Share of P replaced by As as a control parameter for the lattice parameter c of NaPH6 (R-3m)

Calculations with PET-OMat-S in UPET are used to find the share of P replaced by As at which the lattice parameter c of NaPH6 (R-3m) is 6.245 Å, within 0.010 Å. Within the present scheme, calculations are possible exclusively at 0, 33.3, 66.7 and 100 %.

The initial run is made at 0 % and yields 6.123 Å. The search began at an extreme of the available settings. The value obtained there was too low, which leaves only settings on one side. Of these, 33.3 % is taken next and gives 6.168 Å. From a linear estimate based on the last two runs, the target lies at about 90 %. The next run is therefore made at 100 %, the nearest available setting, and gives 6.279 Å. The straight line through the two most recent results meets the target at roughly 80 %. At 66.7 %, the nearest setting that can be used, the calculation gives 6.226 Å. The search ends without a suitable setting. Although 6.245 Å lies between the results for the adjacent settings 66.7 % and 100 %, both fall outside the tolerance. The nearer result is that for 66.7 %, 6.226 Å, and a straight line between the two reaches the target at about 79 %.